### The lattice parameter a of In4Se3S (single layer) as a function of share of Se replaced by Te: locating a target value

Our question concerns In4Se3S (single layer): which share of Se replaced by Te yields a lattice parameter a of 4.1401 Å within 0.0100 Å? We proceed by running r2SCAN calculations in GPAW. Calculations are available only at 0, 33.3, 66.7 and 100 %, so the answer has to be one of these settings.

The search opens with a run at 33.3 %, which gives 4.0664 Å. This is too low, and a single run does not tell us which way to move, so a second run is made at 100 %. It gives 4.2139 Å. Drawing a straight line through the last two results, we expect the target near 67 %. We therefore run at 66.7 %, the closest available setting, and obtain 4.1415 Å. Since this is within the tolerance of the target value, the search is complete after three runs.